For ScAlN2 (I4_1/amd), the question is which biaxial strain in the (001) plane yields a volume per atom of 10.11 Å³, within 0.02 Å³. The answer is sought through PBEsol calculations performed with GPAW. The admissible settings are limited to -0.8, 0, +0.8 and +1.6 %.

The search begins at +0.8 %, which gives 10.00 Å³. At this stage the result is too low. It is known that stretching a crystal usually gives it more volume. The search therefore moves to +1.6 %, where the value is 10.11 Å³. The value is sufficiently close to the target of 10.11 Å³, and the search is complete after two runs.